### Search for a target effective electron mass among crystals that contain arsenic

To find which of 12 crystals that contain arsenic reaches an effective electron mass of 0.607 mₑ to within 0.020 mₑ, candidates were calculated in turn using PBE as implemented in CP2K. The atomic positions and cell shapes had been optimized beforehand with PBEsol. Earlier calculations give the band gap for each candidate, as shown below.

```
candidate    structure  band gap (eV)
Al4InAs3P2         R3m            0.8
Al4As3PO16         I-4            4.4
Al2In3SbAs4         Cm            0.4
Ba2PbAs2O8          P1            3.5
GaAs          wurtzite            0.4
AlAsO4             I-4            4.3
AlIn5As2P4          Cm            0.7
Al4SbAs2P         Amm2            0.7
Al3GaInAs5          Pm            0.8
Ca4SbAsO          I4mm            1.2
Al2SbAs           P3m1            0.3
Ca3AsPO8           R3m            4.3
```

The choice was guided by earlier results for crystals that contain arsenic, in which a larger band gap usually accompanied a larger effective electron mass. For Al2In3SbAs4, the first crystal calculated, the effective electron mass is 0.033 mₑ. The value being too low, the search turns to Al4As3PO16, which has a larger band gap (4.4 eV). Its calculated value is 0.650 mₑ. The value being too high, the search turns to AlAsO4, which has a smaller band gap (4.3 eV). Its calculated value is 0.599 mₑ. Its result meets the target of 0.607 mₑ within the tolerance, which identifies it as the crystal sought.